The search concerns MnCoNi2 (Pmmm) and asks which biaxial strain in the (001) plane brings its volume per atom to 11.34 Å³, within 0.02 Å³. The answer is obtained from PBE calculations in VASP. Calculations are available only at -2.4, -1.6, -0.8 and 0 %.

The first run, at 0 %, gives 11.46 Å³.
Stretching a crystal usually gives it more volume, as is known. As the value so far is too high, the search continues with -1.6 %, which produces 11.20 Å³.
A linear estimate from the last two runs places the target at about -0.74 %. The run is made at -0.8 %, the nearest available setting, and gives 11.33 Å³.
This is within the tolerance of the target, and the search ends here.